**Which pressure gives Al4CuPt (Cmmm) the wanted lattice parameter b**

The target was a lattice parameter b of 8.304 Å for Al4CuPt (Cmmm), within 0.010 Å, reached by varying the pressure. The calculations used r2SCAN in VASP 6.6.1. Runs were possible only at 0, 3, 6, 9 and 12 GPa.

A first calculation at 9 GPa returned 8.179 Å. The value so far was too low. Since pressure usually shortens the lattice parameters, the next run used 6 GPa, which gave 8.241 Å. A straight line through the last two runs reached the target at about 3.0 GPa. The nearest available setting, 3 GPa, gave 8.308 Å. The run at 3 GPa gave 8.308 Å, which met the target of 8.304 Å. In total, three runs were made.